Goal: the biaxial strain in the (001) plane at which BaSrHf2O6 (P4/mmm) has a density of 8.21 g/cm³, within 0.04 g/cm³. Calculations with PBEsol in VASP. The settings are limited to -3, -1.5, 0, +1.5 and +3 %.

At 0 % the result is 8.04 g/cm³. Value too low. Because stretching a crystal usually lowers its density, the search moves to −1.5 %. Result: 8.23 g/cm³. That meets the target of 8.21 g/cm³ within tolerance after two runs. Search complete.